### Which strain along [110] under uniaxial stress brings Ti3AlN (Pm-3m) to the wanted volume per atom?

We calculate the volume per atom of Ti3AlN (Pm-3m) with MACE-MPA-0+D3(BJ) in MACE at several values of the strain along [110] under uniaxial stress, and stop when it reaches 13.483 Å³ within 0.020 Å³. We restrict the search to -3, -1.5, 0, +1.5 and +3 %, since the setup allows runs at these settings only.

We start at 0 % and get 13.568 Å³.

The last run leaves the value too high. It is known that stretching a crystal usually gives it more volume. Accordingly, the next run takes −1.5 %, giving 13.474 Å³. The result matches 13.483 Å³ within the tolerance, and the search stops after two runs.